### Finding the biaxial strain in the (010) plane for a set minimum direct gap in Al2GaInO6 (Cm)

Here, r2SCAN+D3(BJ) calculations in the unnamed code locate the biaxial strain in the (010) plane that gives Al2GaInO6 (Cm) a minimum direct gap of 3.051 eV to within 0.010 eV. The calculations use crystal structures relaxed beforehand with another method, r2SCAN. Only the settings -0.8, 0, +0.8 and +1.6 % are available for this search.

Starting at +0.8 %, the calculation gives 3.153 eV. Too high so far. Since one run cannot show the direction, the search tries 0 % next, which gives 3.185 eV. The last step went the wrong way, so the next run lies on the other side, at +1.6 %. It gives 3.053 eV. The search stops at +1.6 %, which gives 3.053 eV and so meets the target. It needed three runs.